Finding the biaxial strain in the (0001) plane that gives AlGa2Sb2P (P3m1) a chosen volume per atom

At which biaxial strain in the (0001) plane does the volume per atom of AlGa2Sb2P (P3m1) reach 26.44 Å³, within 0.05 Å³? Calculations with r2SCAN in VASP answer this. Runs can be made at 0, +0.75, +1.5 and +2.25 % only.

A first calculation at 0 % yields 26.16 Å³. So far the value was too low. The search moved to +0.75 % because stretching a crystal usually gives it more volume. This run gave 26.46 Å³. This is close enough to the target. The search took two runs in all.